Among 11 crystals that contain indium, the one with a band gap of 1.39 eV, within 0.07 eV, is sought. The band gap is calculated with BLYP in Quantum ESPRESSO 7.5 for one candidate at a time. Prior to these calculations, all structures were relaxed with PBEsol. Known values of the mean atomic mass for the candidates are collected in the table below.

| candidate | structure | mean atomic mass (u) |
|---|---|---|
| Sc3Al2InN6 | P3m1 | 32 |
| GaInO3 | R3c | 47 |
| ScGa2In3N6 | Cm | 51 |
| ScAl2In3N6 | Cm | 44 |
| InCo2As | P2_1 | 77 |
| InTlP2 | R3m | 95 |
| Y3Al2InN6 | P3m1 | 43 |
| InAuO2 | R-3m | 86 |
| In2Cu | I4/mcm | 98 |
| In2O3 | R-3c | 56 |
| Al2GaInN4 | P3m1 | 37 |

Candidates are selected using a trend found in earlier results for crystals that contain indium: those with a higher mean atomic mass mostly have a smaller band gap.

For Sc3Al2InN6, the first candidate, the calculated band gap is 2.18 eV. A higher mean atomic mass is sought in the next candidate because the last result lies above the target. This leads to ScGa2In3N6, with 51 u, which gives 0.90 eV. A linear estimate from the last two results places the target near a mean atomic mass of 44 u. The closest remaining candidate is ScAl2In3N6, at 44 u, which yields 1.32 eV. This crystal is therefore accepted as the one looked for, and the search is concluded.